The task: find the biaxial strain in its plane at which ZrS2 (single layer) has a mean nearest-neighbour distance of 2.6003 Å, to within 0.0020 Å. Each run is a PBEsol calculation in VASP. Only the settings -1.5, 0, +1.5 and +3 % are available for runs.

The first run, at 0 %, gives 2.5691 Å.

The value is too low. Since stretching a crystal usually moves its atoms apart, the next setting to try is +1.5 %, which gives 2.5849 Å.

A straight line through the last two runs reaches the target at about +3.0 %. The nearest available setting is +3 %, which gives 2.6014 Å.

This meets the target within the tolerance, and the search ends.